## Which of the crystals with the rock-salt structure has the wanted shear modulus

The task is to find, among 14 crystals with the rock-salt structure, one whose shear modulus is 54.1 GPa to within 5.0 GPa. Each candidate is calculated separately with PET-MAD-S 1.6 in UPET 0.3.1. From earlier calculations we know the volume per atom of each candidate. These values are collected below.

| candidate | volume per atom (Å³) |
|---|---|
| SiSn | 22.608 |
| LuS | 19.393 |
| SnP | 21.369 |
| PbTe | 35.148 |
| GaSb | 23.634 |
| TiN | 9.538 |
| SnSb | 28.695 |
| AlP | 16.168 |
| ZnO | 9.686 |
| BaO | 21.264 |
| GaTe | 25.171 |
| GeC | 10.186 |
| SnAs | 23.904 |
| NbN | 10.791 |

Earlier results for crystals with the rock-salt structure show that those with a larger volume per atom mostly have a lower shear modulus. This guides the choice.

The first candidate is GaSb, with a shear modulus of 22.4 GPa. Since the value is too low, we choose AlP, whose volume per atom is smaller, at 16.168 Å³. Its result is 65.2 GPa. A straight line through the last two results puts the target at a volume per atom of about 18.104 Å³. Among the remaining candidates, LuS comes nearest, with 19.393 Å³, and gives 53.8 GPa. The search is therefore complete after three runs, and this crystal is the answer.